For Al2CuAg (Pmm2), the density depends on strain along [001] under uniaxial stress. The aim is a value of 6.32 g/cm³, within 0.01 g/cm³. The calculations are done with PBE+D4 in CP2K 2026.2. The settings at which a calculation may be performed are restricted to 0, +1.5, +3 and +4.5 %.

Start at 0 %. The result is 6.35 g/cm³.

So far the result was too high. It is known that stretching a crystal usually lowers its density. That pointed to +3 % as the next setting. The run gave 6.28 g/cm³.

Draw a straight line through the last two results. It meets the target near +1.3 %. The closest setting is +1.5 %, which gives 6.32 g/cm³.

The target is met within the tolerance. That ends the search after three runs.

Here are all the runs described above. They are listed in the order they were made.

| strain (%) | density (g/cm³) |
|---|---|
| 0 | 6.35 |
| 3 | 6.28 |
| 1.5 | 6.32 |